## The strain normal to the plane of WMoSe2S2 (P-6m2) as a function of biaxial strain in the (0001) plane: work so far

Using rev-vdW-DF2 in CP2K, we search for the biaxial strain in the (0001) plane that brings the strain normal to the plane of WMoSe2S2 (P-6m2) to 1.41 %, accepting any result within 0.10 %. The available settings are -3, -1.5, +1.5 and +3 %, and any answer must come from this list.

At -1.5 %, the starting point, the result is 0.69 %.

Our current value was too low. Physics helps here: a crystal that is stretched in a plane usually gets thinner across it. That fixes the side of the next setting, -3 %, and the run there gave 1.39 %.

That result falls inside the tolerance, and the search ends after two runs.